Which of these 12 crystals of three elements has a minimum direct gap of 0.54 eV, give or take 0.10 eV? We work through them one by one with PBE runs in FLEUR. The structures used here were relaxed with PBEsol first.

Here is the mean atomic mass for every candidate, known before the search:

\begin{tabular}{lrr}
\hline
candidate & structure & mean atomic mass (u) \\
\hline
InBiO3 & R-3 & 74.4 \\
LaAlO3 & R-3c & 42.8 \\
InAlSb2 & F-43m & 96.3 \\
Al3As2P & I-4m2 & 43.6 \\
Al2AsP & R3m & 40.0 \\
SrCaF4 & R-3m & 33.9 \\
CuScO2 & R-3m & 35.1 \\
AlIn3P4 & P-4m2 & 61.9 \\
Mg3FeS8 & R-3 & 32.1 \\
MgPb3S4 & R-3m & 96.8 \\
MgBe2As2 & P-3m1 & 38.4 \\
KNbO3 & cubic perovskite & 36.0 \\
\hline
\end{tabular}

Earlier results for crystals of three elements show that those with a higher mean atomic mass mostly have a smaller minimum direct gap, which helps pick the next candidate.

First candidate: MgBe2As2, with a minimum direct gap of 2.44 eV.

Too high, so we chose AlIn3P4, with a higher mean atomic mass of 61.9 u. It gives 1.17 eV.

Linear estimate: a mean atomic mass of about 73.6 u. The nearest remaining candidate is InBiO3 at 74.4 u, which gives 1.66 eV.

That went the wrong way for InBiO3. Mean atomic mass clearly isn't the whole story, but the search goes on. Since the value exceeds the target, the next candidate is InAlSb2, whose mean atomic mass is higher at 96.3 u. Its result is 0.53 eV.

That settles it: this is the crystal we were looking for.